Finding a crystal with a wanted minimum direct gap among crystals that contain zinc

There are 11 crystals that contain zinc to choose from, and the one wanted has a minimum direct gap of 0.543 eV, to within 0.050 eV. Its minimum direct gap is found by calculations with rSCAN in VASP 6.6.1, done for one candidate after another. The crystal structures used here had been relaxed beforehand with a different method, PBEsol. The following table gives the mean atomic mass of all candidates, which is known beforehand.

| candidate | structure | mean atomic mass (u) |
|---|---|---|
| MgZnO2 | P3m1 | 30.4 |
| Ba2ZnSb2 | Ibam | 116.7 |
| Zn2In2CdO6 | R3m | 51.7 |
| Mg2Zn2CdO5 | R3m | 37.2 |
| YZnPO | R-3m | 50.3 |
| Ba2ZnBi2 | Ibam | 151.6 |
| Ba2ZnAs2 | Ibam | 98.0 |
| ZnCdSeS | R3m | 72.2 |
| ZnCdSe2 | P3m1 | 83.9 |
| ZnGeN2 | R-3m | 41.5 |
| MgZn3O4 | Cm | 35.6 |

For crystals that contain zinc, previous calculations suggest that a higher mean atomic mass usually goes together with a smaller value of the minimum direct gap. The search made use of this trend.

ZnCdSeS is calculated first, with a result of 1.112 eV.

This is too high, so the next candidate has a higher mean atomic mass: Ba2ZnSb2, with 116.7 u. It gives 0.673 eV.

The result lies above the target, so Ba2ZnBi2 is tried next, as its mean atomic mass is higher (151.6 u). It gives 0.523 eV.

This matches the target of 0.543 eV within the tolerance, so the search among the crystals ends here.